A value of the strain along [100] under uniaxial stress is sought for which SiGeSn2O8 (Pmmm) has a band gap of 1.01 eV, within 0.01 eV. The band gap is calculated with PBEsol using VASP. Only the settings -0.5, 0, +0.5 and +1 % can be used for runs.

Starting at 0 %, the calculation yields 1.04 eV. The value is above the target, and the direction of change is not yet known, so +1 % is tried next. It gives 0.99 eV. A linear estimate from the last two results places the target near +0.60 %. The closest setting available is +0.5 %, which yields 1.01 eV. With this result inside the tolerance, the search is complete after three runs.

All runs are summarised in the following table, in chronological order.

```
strain (%)  band gap (eV)
0                    1.04
1                    0.99
0.5                  1.01
```